The question here is at which biaxial strain in the (0001) plane the density of TiCo6Mo (P-6m2) reaches 9.291 g/cm³, to within 0.020 g/cm³. We answer it with SevenNet-l3i5 calculations in SevenNet. Any answer must be taken from the settings that can actually be run, which are -3, -2, -1 and 0 %.

A first calculation at 0 % yields 8.963 g/cm³. So far the result is too low, and we know that stretching a crystal usually lowers its density. That points to −1 % as the next setting. It gives 9.067 g/cm³. A linear estimate from the last two runs gives about −3.2 %. The nearest setting we can use is −3 %, and it yields 9.283 g/cm³. The result lies within the tolerance, which ends the search after three runs.